ScInSiGeO7 (P1): which biaxial strain in the (001) plane gives a density of 4.624 g/cm³, to within 0.005 g/cm³? Calculations with r2SCAN in VASP 6.6.1 should answer this. The available settings are -1, -0.5, 0, +0.5 and +1 %. No runs are possible between or beyond them.

Starting at 0 % gives 4.576 g/cm³.

-1 % next, because the value is too low and stretching a crystal usually lowers its density. Result: 4.622 g/cm³.

This is close enough to 4.624 g/cm³, so the search ends here, after two runs.